Strain along [100] under uniaxial stress as a control parameter for the uniaxial stress of Zr3HfN4 (C2/m)

The target is a uniaxial stress of −6.72 GPa for Zr3HfN4 (C2/m), within 1.00 GPa. The corresponding strain along [100] under uniaxial stress is located by a sequence of PBEsol calculations in the unnamed code. The set of settings at which runs are possible is limited to -2.4, -1.2, +1.2 and +2.4 %.

The initial run is made at +1.2 % and yields 3.96 GPa. The current value is too high. It is known that more stretching needs more tensile stress. The search therefore moves to −1.2 %, which yields −4.61 GPa. The last step went in the right direction but not far enough. The next run, at −2.4 %, further along, gives −9.49 GPa. No available setting meets the tolerance. The neighbouring settings −2.4 % and −1.2 % bracket the target of −6.72 GPa, and of these −1.2 % comes closest, with −4.61 GPa. Interpolating linearly between them gives an estimate of about −1.7 %.